Calculations with PBEsol+DMFT in w2dynamics, made for one candidate at a time, are used to identify which of 15 crystals that contain cobalt has a Sommerfeld coefficient of 20.64 mJ/(K²·mol of atoms), within 0.80 mJ/(K²·mol of atoms). The calculations start from structures previously relaxed with PBEsol. DMFT describes the paramagnet at 600 K. Values of the quasiparticle mass enhancement, taken from earlier calculations, are shown for every candidate in the table.

```
candidate   structure  mass enhancement
CoNi5            C2/m              2.52
LaCo2Ge2       I4/mmm              1.39
GaCo4Ni3       P4/mmm              2.30
AlCoNiIr         Pmmm              1.75
AlCo3      Cu3Au type              1.97
MnCo             R-3m              1.88
TaAlCoPt         P4mm              1.30
CoCu             Amm2              2.83
Fe3Co4Ni        P-6m2              2.48
Sc2CoSn        P4/mmm              1.49
GaCo        CsCl type              1.49
FeCo3Si2         P3m1              2.24
CoW              R-3m              1.51
CoPb           P6/mmm              1.54
Co3Ni4Pt         P2/m              2.53
```

Previous results show a trend within crystals that contain cobalt: a larger quasiparticle mass enhancement mostly goes with a larger Sommerfeld coefficient. The search uses this to choose.

For the first candidate, LaCo2Ge2, the Sommerfeld coefficient comes out as 2.42 mJ/(K²·mol of atoms).

Too low a result leads to Co3Ni4Pt, a candidate with a larger quasiparticle mass enhancement (2.53). The calculation gives 20.07 mJ/(K²·mol of atoms).

The result matches the target of 20.64 mJ/(K²·mol of atoms) within the tolerance, so this is the crystal that was looked for.